A search among crystals that contain selenium for a chosen band gap

The question was which of 13 crystals that contain selenium had a band gap of 0.741 eV, within 0.090 eV. The band gap was calculated for one candidate at a time with LDA in GPAW 26.7.0.

The table below lists the formation energy of the candidates, as obtained in earlier calculations.

| candidate | formation energy (eV/atom) |
|---|---|
| Mg3ZnSe4 (P4/mmm) | -1.057 |
| AlCuHg2Se4 (I-4) | -0.422 |
| GeSnSe2 (P4/mmm) | -0.301 |
| GaSe (P6_3mc) | -0.550 |
| Cs2Zn3SeN2 (P6/mmm) | -0.273 |
| MgZn2Se3 (I-4m2) | -0.847 |
| Bi2Se3 (Pnma) | -0.347 |
| K2PtSeS (Pmmn) | -0.998 |
| LiGaSe2 (I-42d) | -0.891 |
| SnPbTeSe (P4/mmm) | -0.348 |
| CdPb2Se3 (P-3m1) | -0.495 |
| Zn8Te2Se3S3 (P3m1) | -0.644 |
| Cs4WSeO6 (P3) | -1.856 |

In selecting candidates, I relied on the trend found earlier for crystals that contain selenium: those with a higher formation energy mostly showed a smaller band gap. Starting with Cs2Zn3SeN2, the band gap was found to be 0.597 eV. This was too low, so a crystal with a lower formation energy was tried next: SnPbTeSe, with a formation energy of -0.348 eV/atom. It gave 0.000 eV. The calculation for SnPbTeSe did not follow the rule of thumb and led away from the target, so the formation energy was not the only factor. Further candidates were then tried. Since the result was too low, the next candidate was chosen with a lower formation energy. This was MgZn2Se3 (-0.847 eV/atom), which gave 1.613 eV. A straight line through the last two results placed the target at a formation energy of about -0.577 eV/atom. Of the remaining candidates, GaSe came nearest, with -0.550 eV/atom, and gave 0.773 eV. This crystal therefore matched the target of 0.741 eV, and the search was complete after four runs.